The question was which of 10 crystals of space group Pnnm would reach a density of 5.3 g/cm³, to within 0.2 g/cm³. To answer it, the density was calculated for one candidate after another with PBEsol, using VASP 6.6.1. The mean atomic mass of each candidate was already known and is listed in the following table.

| candidate | mean atomic mass (u) |
|---|---|
| LaAuS2 | 100.00 |
| CoSb2 | 100.82 |
| Ta2C | 124.64 |
| CrB4 | 19.05 |
| CoPdSn2 | 100.69 |
| RuTe2 | 118.76 |
| Ti2CN | 30.44 |
| CaF2 | 26.02 |
| IrTe2 | 149.14 |
| LiSbTe2 | 95.97 |

Earlier results for crystals of space group Pnnm showed that those with a higher mean atomic mass mostly had a higher density, and this was used to guide the choice of candidates.

I started with CoPdSn2, which gave 9.2 g/cm³. Because the result was too high, the search turned to a lower mean atomic mass. Ti2CN, with a mean atomic mass of 30.44 u, gave 5.2 g/cm³. This matched the target of 5.3 g/cm³, and the search was stopped.